**Adjusting the pressure to reach a wanted mean nearest-neighbour distance in TiPbSO2 (P4mm)**

Our target is a mean nearest-neighbour distance of 2.138 Å for TiPbSO2 (P4mm), with a tolerance of 0.001 Å. The quantity to vary is the pressure. Calculations are done with PBE in CP2K. The allowed settings are 0, 5, 10 and 20 GPa, and no others.

A first calculation at 5 GPa yields 2.146 Å.
We have a value that is too high. It is known that pressure usually brings the atoms closer together. That points the search toward 10 GPa. With 10 GPa we obtain 2.141 Å.
The direction is correct. The step was too small, so we try 20 GPa. This gives 2.138 Å.
The value matches the target within the tolerance. The search is complete after three runs.

The table that follows repeats each run described above. The runs are given in the order in which they were made.

| pressure (GPa) | mean nearest-neighbour distance (Å) |
|---|---|
| 5 | 2.146 |
| 10 | 2.141 |
| 20 | 2.138 |